The pressure giving a density of 9.6 g/cm³ ± 0.1 g/cm³ for PtSe2 (CdI2 type) is sought. Runs are made with r2SCAN+rVV10 in the unnamed plane-wave code. The available settings are limited to -1, 0, 0.9, 2.1, 4.5, 9, 15, 22.5 and 30 GPa.

A first run at 9 GPa gives 10.7 g/cm³. Result so far: too high. It is known that pressure raises the density. Accordingly, 4.5 GPa was run next and gave 10.2 g/cm³. The linear estimate is about -0.90 GPa. Nearest setting: -1 GPa. Result: 8.7 g/cm³. A straight line through the last two runs reaches the target at about 2.30 GPa. The nearest available setting, 2.1 GPa, gives 9.8 g/cm³. The results at -1 GPa and 2.1 GPa bracket the target. 0.9 GPa, between them, gives 9.6 g/cm³. This meets the target of 9.6 g/cm³ within the tolerance. No further runs were made.